Target maximum zone-centre phonon frequency without LO shift for PtO2 (CdI2 type): search over biaxial strain in the (0001) plane

At which biaxial strain in the (0001) plane does the maximum zone-centre phonon frequency without LO shift of PtO2 (CdI2 type) reach 556 cm⁻¹, within 2 cm⁻¹? We answer this with PBE+D3(BJ) calculations in GPAW. The setting can take the values 0, +1.2, +2.4 and +3.6 %, and runs at intermediate settings are not possible.

At +1.2 %, the first result is 544 cm⁻¹. This is too low, and one run does not show which way to go. A second run at +2.4 % gives 531 cm⁻¹. From the last two runs, a linear estimate gives +0.1 %. At 0 %, the closest available setting, the result is 556 cm⁻¹. With this, the target is met and the search is complete.

The runs from this report are summarised below in the order they were made.

```
strain (%)	max. phonon at Γ, no LO shift (cm⁻¹)
1.2	544
2.4	531
0	556
```